**Selection of a crystal of prescribed ionisation energy from films that contain gallium**

For 12 films that contain gallium, the ionisation energy is computed candidate by candidate with r2SCAN in the unnamed code until one reaches 5.583 eV within 0.060 eV. Structural relaxation was performed with PBEsol before the property calculations. The band gap of the candidates, known from previous calculations, is listed below.

| candidate | crystal structure | film | band gap (eV) |
|---|---|---|---|
| AlGaIn2Sb4(11-20) | P3m1 | 11.2 Å | 1.128 |
| Al2GaBSb2As2(010) | Cm | 10.0 Å | 0.882 |
| Ga3AlAs4(11-20) | R3m | 6.0 Å | 0.440 |
| AlGa4As4P(010) | Cm | 7.9 Å | 1.321 |
| AlGa2BAs4(11-20) | P3m1 | 3.8 Å | 1.637 |
| MgGaInO4(11-20) | R3m | 6.7 Å | 2.361 |
| Ga3AlN4(010) | Cm | 7.9 Å | 2.385 |
| ScGaO3(11-20) | R3c | 5.2 Å | 3.505 |
| GaIn2As3(11-20) | P3m1 | 6.3 Å | 0.602 |
| Ga5SbAs2P2(100) | Imm2 | 8.0 Å | 0.861 |
| Al2GaInP4(11-20) | R3m | 5.9 Å | 0.784 |
| AlGa3In2N6(10-10) | P31m | 14.8 Å | 1.621 |

Earlier results for films that contain gallium show that a larger band gap mostly accompanies a higher ionisation energy. This trend guides the choice of candidates.

The first calculation, for GaIn2As3(11-20), yields 5.155 eV. The value falls short of the target. AlGa4As4P(010), whose band gap is larger at 1.321 eV, is calculated next. It gives 5.370 eV. Assuming a straight line through the last two results, the target lies at a band gap of about 2.033 eV. MgGaInO4(11-20) (2.361 eV) is closest and yields 6.346 eV. From a linear fit to the last two results, the target corresponds to a band gap near 1.548 eV. AlGa3In2N6(10-10), at 1.621 eV, is calculated next: 5.589 eV. As this result lies within tolerance of the target value, this crystal is the one sought.